Among 15 films with (010) faces, the one with an ionisation energy of 4.2 eV, within 0.1 eV, was sought by calculating one candidate after another with PBEsol in Quantum ESPRESSO. The table below lists the band gap of each candidate, as known from earlier calculations.

```
candidate,crystal structure,film,band gap (eV)
Ta2O5(010),Cmmm,6.5 Å,1.920
Ag2GeS3(010),Cmc2_1,6.9 Å,1.282
Al2Ga3AsP4(010),Cm,5.8 Å,0.321
ZrTiO4(010),P2_1/m,5.4 Å,3.466
Si5Ge(010),Imm2,"11.6 Å, H-capped",0.841
Sc2HfGeO7(010),Cm,4.4 Å,3.381
ScInCu2O4(010),C2/m,4.9 Å,0.742
KLaC2O6(010),C2/m,7.6 Å,3.618
TiO2(010),Pbca,9.2 Å,2.633
CaAl2O4(010),P2_1/m,9.4 Å,4.028
Zr3Si3H2N6F4(010),–,"7 Å, H at the surface",2.473
LaYSc2O6(010),Cm,6.9 Å,2.763
AuBiO3(010),Ama2,13.2 Å,0.815
Cd3HgTe4(010),Cm,11.5 Å,1.163
Si7Sn(010),Cmm2,"19.0 Å, H-capped",0.269
```

Among films with (010) faces, a larger band gap has mostly gone along with a higher ionisation energy in earlier results, which served as a guide in this search.

The search begins with AuBiO3(010), which gives an ionisation energy of 5.4 eV. The value is too high, which points to a crystal with a smaller band gap, and Si7Sn(010), whose band gap is 0.269 eV, yields 4.2 eV. That matches 4.2 eV within the tolerance, so this crystal is the one being looked for.